Setting the thickness of a film with (111) faces to get the target mean nearest-neighbour distance for Cu (fcc)

My goal was a mean nearest-neighbour distance of 2.511 Å for Cu (fcc), within 0.001 Å, by adjusting the thickness of a film with (111) faces. I did the calculations in UPET 0.3.1 at the PET-MAD-S 1.6 level. Runs are possible only at 6.2, 8.3, 10.3 and 12.4 Å.

The first calculation was at 10.3 Å. It came out at 2.508 Å. The value was below the target. Since a single run doesn't show the direction, I made a second one at 12.4 Å, which gave 2.511 Å. That falls within the tolerance, so I did not need further runs. It took two runs in all.